At which biaxial strain in the (001) plane does the density of Sc2GeSnSb2S8 (C222) come to 4.06 g/cm³, within 0.01 g/cm³? We answer this with PBEsol calculations in VASP 6.6.1. Runs are available at 0, +1.5, +3 and +4.5 % and at no other setting.

The first run, at 0 %, gives 4.20 g/cm³. With the value too high, the study turns to the side that the physics favours, because stretching a crystal usually lowers its density. It runs +3 % and obtains 4.06 g/cm³. With this the search reaches 4.06 g/cm³ within the tolerance and stops.